Using PET-OMat-S in UPET, we calculate the density of 10 crystals of four elements one at a time until one reaches 3.484 g/cm³, within 0.300 g/cm³. Each candidate's mean atomic mass, known beforehand, appears in the table below.

```
candidate,structure,mean atomic mass (u)
Ba2NaLiP2,P-62m,61.09
FeCoNiPt,P2/m,92.14
CoNiSi2Ge2,P4/mmm,53.18
ZrTaCo4Si4,Cmmm,62.02
In2CuAgSe4,Ama2,89.62
Lu2YAlO6,R32,56.18
Al4SbAs2P,Cm,51.31
AlGa3As2N2,Fmm2,51.75
Fe3NiPdPt,Amm2,87.95
ZnSnSeS,P4/mmm,73.78
```

Among crystals of four elements, a higher mean atomic mass has mostly gone together with a higher density in earlier results, and the search makes use of this.

The first candidate is ZrTaCo4Si4, and its density comes out as 7.833 g/cm³.

Being above the target, this result leads us to AlGa3As2N2, which has a lower mean atomic mass of 51.75 u. The calculation returns 5.097 g/cm³.

As the value is too high, the next candidate should have a lower mean atomic mass. For Al4SbAs2P, with 51.31 u, the calculation gives 3.497 g/cm³.

That crystal meets the target within the tolerance, so the search concludes here, having taken three runs.